# The density of InCuF4 (C2/m) as a function of biaxial strain in the (001) plane

Using PBEsol in GPAW 26.7.0, we looked for the biaxial strain in the (001) plane at which the density of InCuF4 (C2/m) comes to 5.065 g/cm³, allowing a deviation of 0.008 g/cm³. The available runs are restricted to -2.4, -1.6, -0.8 and 0 %, and intermediate settings were not computed.

Starting at 0 %, we obtain 5.006 g/cm³. It is known that stretching a crystal usually lowers its density. As the value so far is too low, the search turned to -1.6 %, where the result was 5.118 g/cm³. The last two runs, joined by a straight line, suggest roughly -0.84 %, and the nearest setting we could use, -0.8 %, yields 5.061 g/cm³. This lies within the tolerance around the target of 5.065 g/cm³, so the search ends after three runs.